### Strain along the line at right angles to a shortest lattice vector under uniaxial stress required for a target minimum direct gap in WMoS4 (single layer)

At which strain along the line at right angles to a shortest lattice vector under uniaxial stress does the minimum direct gap of WMoS4 (single layer) come to 1.809 eV, within 0.006 eV? Calculations with LDA in Quantum ESPRESSO are used to answer this. The crystal structures were relaxed with PBEsol before these calculations. Only the following settings can be computed: 0, +1, +2 and +3 %.

Starting at +1 %, the result is 1.772 eV. A second run at 0 % is needed to establish the direction, since the first value is too low. It gives 1.811 eV. This meets the target within the tolerance. The search ends after two runs. Interpolated between the runs, the setting for exactly 1.809 eV is about +0.05 %.